For CaO (rock salt), we search for the pressure that gives an elastic constant C11 of 326.4 GPa within 7.0 GPa, calculating each setting with PET-OMAD-S in UPET 0.3.1. Keep in mind that calculations are available only at 0, 4, 8, 12 and 16 GPa, so the answer has to be one of these settings.

A first run at 0 GPa gives 217.8 GPa. A value that is too low at an extreme setting leaves only one direction open. Accordingly, 8 GPa was examined next, and it gave 297.1 GPa.

Drawing a straight line through the last two results, we expect the target at about 11.0 GPa. The nearest setting we can use is 12 GPa, and it gives 330.1 GPa. This is within the tolerance, so the search stops here.

All runs discussed so far are collected below in the order in which they were made.

```
pressure (GPa)  C11 (GPa)
0                   217.8
8                   297.1
12                  330.1
```